The question for this part of the work was at what biaxial strain in the (0001) plane the strain normal to the plane of AlIn2N3 (P3m1) comes to 1.2 %, within 0.1 %. We answered it with PBE calculations in GPAW 26.7.0. The set of settings we were able to run comprises -2, -1, +1 and +2 % and nothing else.

At +1 %, the first calculation returned -0.6 %. The value obtained so far was too low, and since a crystal that is stretched in a plane usually gets thinner across it, the search moved to -2 %, which gave 1.2 %. This lies within the tolerance, so the search ended here after two runs.